# Looking through crystals of space group R3m for a given minimum direct gap

Which of these 12 crystals of space group R3m has a minimum direct gap of 0.43 eV, within 0.10 eV? I answered this with RPBE calculations in ABINIT, one candidate after another. Before these calculations I relaxed the structures with PBEsol. I already have the mean atomic mass for all candidates, as follows.

| candidate | mean atomic mass (u) |
|---|---|
| InGaZnO4 | 45 |
| Zn2TeSe | 84 |
| ScAlN2 | 25 |
| Si3Sn | 51 |
| InAlN2 | 42 |
| ScZnInO4 | 41 |
| ZnAlInO4 | 39 |
| GaAlN2 | 31 |
| Ga4AsP3 | 56 |
| Si4Ge | 37 |
| SiC | 20 |
| AlBN2 | 16 |

I rely on a trend seen in earlier results for crystals of space group R3m: those with a higher mean atomic mass mostly have a smaller minimum direct gap.

The first run, on InAlN2, gives 0.97 eV.

Too high, so I move to a higher mean atomic mass and pick Si3Sn (51 u). The result is 0.38 eV.

I stopped here, since this crystal fits the target of 0.43 eV.